# Selecting from films that contain oxygen by ionisation energy

Goal: among 8 films that contain oxygen, find one with an ionisation energy of 4.7 eV within 0.2 eV. Each candidate is calculated in turn with PBEsol using Quantum ESPRESSO 7.5. Each candidate's mean nearest-neighbour distance, known from earlier calculations, is shown in the table.

| candidate | crystal structure | film | mean nearest-neighbour distance (Å) |
|---|---|---|---|
| Mg3ZnO4(010) | C2/m | 7.5 Å | 2.03 |
| GeO2(100) | rutile | 4.4 Å | 1.82 |
| HfTiO4(010) | P2_12_12 | 5.1 Å | 1.86 |
| LiNbO2(11-20) | P6_3/mmc | 7.2 Å | 1.98 |
| TiO2(100) | – | 12 Å, O at the surface | 1.84 |
| CaMgO2(10-10) | R-3m | 5.5 Å | 2.02 |
| Ta2O5(001) | C2/c | 8.0 Å | 1.85 |
| Hf2Ti2SO7(100) | – | 8 Å, S at the surface | 1.94 |

Among films that contain oxygen, earlier results show that a larger mean nearest-neighbour distance mostly goes with a lower ionisation energy, and the choice follows this.

1. The first candidate is Ta2O5(001), and its ionisation energy comes out as 8.4 eV.
2. With the value too high, CaMgO2(10-10) is tried next for its larger mean nearest-neighbour distance of 2.02 Å. Result: 4.5 eV.

With a result matching 4.7 eV, this crystal is the one looked for. It took two runs.